For CsYCdSe3 (Cmcm), the question is which share of Se replaced by Te yields a lattice parameter b of 17.184 Å, within 0.050 Å. The answer is sought through PBE calculations performed with VASP. The runs were restricted to 0, 16.7, 66.7, 83.3 and 100 %, and no other settings can be evaluated.

The first run, at 0 %, gives 16.359 Å.

An extreme setting was used for the first run, and the resulting value fell short of the target. The remaining settings all lie on one side of it. Of these, 16.7 % came next and gave 16.694 Å.

Moving further in the same direction, the next run is made at 66.7 %, with the result 17.002 Å.

From the last two runs, a linear estimate puts the target at approximately 96 %. The nearest setting that can be used is 100 %, which gives 17.361 Å.

On a linear estimate from the last two runs, about 84 % is required. The run at 83.3 %, closest to this, gives 17.152 Å.

This meets the target within the tolerance. The search concludes after five runs.